# Selection among crystals with the rock-salt structure by lattice parameter a

The search covers 10 crystals with the rock-salt structure. Its aim is a lattice parameter a of 3.9076 Å, within 0.0800 Å. Each step is one calculation with SCAN in GPAW.

The candidates and their known mean atomic masses are listed below.

| candidate | mean atomic mass (u) |
|---|---|
| CdTe | 120 |
| InF | 67 |
| LiI | 67 |
| GeTe | 100 |
| SnAs | 97 |
| VH | 26 |
| GeS | 52 |
| VCl | 43 |
| VN | 32 |
| GeSe | 76 |

The choice of candidate follows a rule for crystals with the rock-salt structure. In earlier results, a higher mean atomic mass mostly came with a larger lattice parameter a.

First, CdTe is calculated. It gives 6.0461 Å. The value is too high. The search moves to a lower mean atomic mass. For VN, with 32 u, the result is 4.1077 Å. The target is lower. Hence VH is tried, whose mean atomic mass is lower at 26 u. Its value is 3.9251 Å. With this result the search is complete after three runs. This crystal is the answer.